# The biaxial strain in the (001) plane at which MgZnCd3Te5 (Cm) reaches a target mean nearest-neighbour distance

We search for the biaxial strain in the (001) plane that sets the mean nearest-neighbour distance of MgZnCd3Te5 (Cm) to 2.758 Å within 0.002 Å. Each run uses r2SCAN in VASP. Calculations are available only at -2, -1, 0, +1 and +2 %.

We begin with 0 %, which gives 2.750 Å. The current result is too low. It is known that stretching a crystal usually moves its atoms apart. This points to +1 %, which yields 2.758 Å. The search is complete after two runs, as this result lies within the tolerance.